# Picking out one of the crystals with the rock-salt structure by its minimum direct gap

The question is which of 10 crystals with the rock-salt structure has a minimum direct gap of 3.0 eV, within 0.2 eV. The minimum direct gap is calculated for one candidate at a time with PBE+D4 in CP2K 2026.2.

Earlier calculations already give the formation energy for every candidate, as listed here:

```
candidate,formation energy (eV/atom)
LiH,-0.486
AgI,-0.452
AgBr,-0.497
LiCl,-1.988
RbCl,-2.079
LiF,-3.005
SrO,-2.811
NaF,-2.747
AgCl,-0.534
NaCl,-1.942
```

For crystals with the rock-salt structure, earlier results show that the minimum direct gap is mostly smaller where the formation energy is higher, so the search follows that trend.

1. Starting with SrO, the calculation gives 3.5 eV.
2. The result is too high, so a crystal whose formation energy is higher comes next. That is RbCl (−2.079 eV/atom), which gives 4.9 eV.
3. The result for RbCl moved away from the target, against the rule of thumb, so the formation energy is evidently not all that matters. The search continues regardless. As the result lies above the target, the search continues with AgCl, where the formation energy is higher at −0.534 eV/atom, and obtains 3.0 eV.

That matches the target of 3.0 eV, and the search ends after three runs.